Question: at which biaxial strain in the (10-10) plane does the band gap of InAlN2 (P3m1) reach 1.054 eV, within 0.004 eV? Calculations with PBE in GPAW answer it. The crystal structures come from an earlier relaxation with PBEsol. Runs are available only at -3.6, -2.4, -1.2 and 0 %.

The first run is at 0 %. It gives 0.967 eV.

First run: extreme setting, value too low. Remaining settings lie on one side. Run at -2.4 % gives 1.037 eV.

Right direction, but not far enough. So the next run is at -3.6 %. Result: 1.052 eV.

This meets the target of 1.054 eV. No further runs.